Matching a target band gap within a set of crystals that contain hafnium

Among 16 crystals that contain hafnium, one with a band gap of 4.303 eV, within 0.200 eV, was searched for by calculating candidates one by one with HSE06 in VASP. For the geometries, we relied on an earlier relaxation with PBE. Each candidate's mean atomic mass, known in advance, appears in the table below.

| candidate | structure | mean atomic mass (u) |
|---|---|---|
| HfPbS3 | Pnma | 96.37 |
| ZrHfSi2S2 | Imma | 65.00 |
| Zr2HfTiS8 | P-4m2 | 55.44 |
| HfAu4S4 | I-42m | 121.62 |
| Hf2Si2SeS | P4mm | 87.36 |
| ZrHf2TiO8 | Cmm2 | 52.01 |
| NaHf2CuSe5 | Cmcm | 93.15 |
| SrHfO3 | cubic perovskite | 62.82 |
| HfSn3C4 | P-43m | 72.83 |
| La2Hf2O7 | Fd-3m | 67.89 |
| ZrHfTi2O8 | P422 | 41.12 |
| SrHf2PbO6 | P4/mmm | 74.78 |
| Hf3TiO8 | C222 | 59.28 |
| Sr2ZrHfO6 | C2/m | 54.09 |
| HfTiSn2O8 | P3m1 | 49.31 |
| Ba3ZrHf2O9 | Cmmm | 66.95 |

Among crystals that contain hafnium, a higher mean atomic mass has mostly gone with a smaller band gap in earlier results. The search was guided by this relation.

The first candidate, HfPbS3, gives a band gap of 2.291 eV. Next, SrHf2PbO6 was chosen for its lower mean atomic mass of 74.78 u, since the previous value was too low. It yields 4.322 eV. Since its value matches the target of 4.303 eV within the tolerance, this crystal is the one that was looked for.